## Choosing biaxial strain in the (111) plane to set the band gap of CdS (zinc blende)

Using PBE in the unnamed plane-wave code, I look for the biaxial strain in the (111) plane at which CdS (zinc blende) reaches a band gap of 0.987 eV, within 0.005 eV. Runs are available at -0.75, 0, +0.75 and +1.5 % and at no other settings.

At 0 %, the result is 1.041 eV. Too high so far. I probe -0.75 % to see which way the value moves, and obtain 1.042 eV. Wrong direction. I switch to +1.5 % on the other side and get 0.939 eV. Fitting a straight line to the last two runs, I expect the target near +0.45 %. The run at +0.75 %, the nearest option, gives 0.989 eV. The value is close enough to 0.987 eV, so I end the search after four runs.